The task is to find which of 8 crystals that contain hafnium has a mean nearest-neighbour distance of 2.1024 Å, within 0.0200 Å. For this, the mean nearest-neighbour distance of one candidate after another is calculated with PET-OMat-S, using UPET.

Before the search is started, the mean atomic mass is known for every candidate, as shown below.

```
candidate,mean atomic mass (u)
ZrHf3O8 (P2/m),63
Hf2TaC3 (P-3m1),96
Hf2Au (I4/mmm),185
HfCoPdSi2 (Cmme),80
BaHfTi2O7 (Imma),48
HfNi3 (P6_3/mmc),89
Hf3WO8 (C222),71
HfSi3O8 (P2/m),33
```

Among crystals that contain hafnium, a higher mean atomic mass has mostly been found together with a larger mean nearest-neighbour distance in earlier results. The search is guided by this rule. A value of 2.0367 Å is obtained for BaHfTi2O7, the first candidate. This result is too low, so a crystal with a higher mean atomic mass is chosen next: ZrHf3O8, whose mean atomic mass is 63 u. It gives 2.0978 Å. Since the result is close enough to the target, 2.1024 Å, this crystal is taken as the answer.